# Which strain along [0001] under uniaxial stress gives GaB3Sb2As2 (P3m1) the wanted density

At which strain along [0001] under uniaxial stress does the density of GaB3Sb2As2 (P3m1) reach 5.722 g/cm³, within 0.006 g/cm³? We answer this with SevenNet-l3i5 calculations in SevenNet 0.13.0. The calculations can be set up for the following settings and no others: -1.6, -0.8, 0, +0.8 and +1.6 %.

The first run, at 0 %, gives 5.735 g/cm³. It is known that stretching a crystal usually lowers its density. The value so far is too high, so the next run uses +1.6 %, with a result of 5.680 g/cm³. The results at 0 % and +1.6 % lie on either side of the target. The run at +0.8 %, between them, yields 5.707 g/cm³. The settings 0 % and +0.8 % are neighbours, and the target of 5.722 g/cm³ lies between their results. Neither result is within the tolerance. The closest is 0 %, with 5.735 g/cm³. A straight line between the two results reaches the target at about +0.37 %.